Which of 10 crystals that contain titanium has a transverse speed of sound of 2.94 km/s, within 0.08 km/s? We compute the transverse speed of sound one candidate at a time with PET-OMat-S in UPET 0.3.1. The mean nearest-neighbour distance of each candidate is known from earlier calculations and listed below.

| candidate | mean nearest-neighbour distance (Å) |
|---|---|
| TiRu2W (P4/mmm) | 2.6511 |
| Ti2V2Si3Ge (Pmmm) | 2.5479 |
| ZrTiTa2Si4 (Pmmm) | 2.6111 |
| Ti4Pd7Ge6 (Im-3m) | 2.6241 |
| Ti2VCN2 (P-3m1) | 2.1106 |
| TiAlCoMo (Pmmm) | 2.5841 |
| ZrHfTiN3 (P3m1) | 2.2112 |
| Ti3Mn3InP (Amm2) | 2.5173 |
| Zr2Ti3MoN6 (Cm) | 2.1305 |
| HfTi2MoSi4 (Pm) | 2.5029 |

The choice is guided by earlier results for crystals that contain titanium: where the mean nearest-neighbour distance is larger, the transverse speed of sound is mostly lower.

The search begins with Ti2V2Si3Ge, at 3.09 km/s. Since the value is too high, we pick TiAlCoMo with its larger mean nearest-neighbour distance (2.5841 Å) and obtain 2.91 km/s. That is within tolerance. This crystal is the one looked for, and the search ends.